## Search over strain along [100] under uniaxial stress for the volume per atom of GeSnS4 (I-4)

Goal: find the strain along [100] under uniaxial stress at which GeSnS4 (I-4) has a volume per atom of 25.67 Å³, within 0.02 Å³. We use PBEsol calculations in GPAW 26.7.0. The data set covers 0, +0.8, +1.6 and +2.4 % and no other settings.

Run 1 is at 0 %. The result is 25.43 Å³. So far the result is too low. We know that stretching a crystal usually gives it more volume. This points to +1.6 %, which gives 25.68 Å³. Result: +1.6 %, with 25.68 Å³. This meets the target. The search used two runs. An interpolation between the runs gives exactly 25.67 Å³ at about +1.536 %.